## Finding the biaxial strain in the (001) plane at which BP (zinc blende) reaches a target in-plane stress

The question is at which biaxial strain in the (001) plane the in-plane stress of BP (zinc blende) reaches −8.9 GPa, within 0.8 GPa. This can be answered with calculations using GFN1-xTB in tblite 0.8.0. The set of settings is fixed at -2.4, -1.2, +1.2 and +2.4 %, and runs outside that set are not possible.

Starting at +1.2 %, the calculation gives 3.9 GPa.

Here it helps to recall that more stretching needs more tensile stress. The value is currently too high, so the next run uses −2.4 % and gives −8.9 GPa. That is within tolerance of the target, so the search stops here.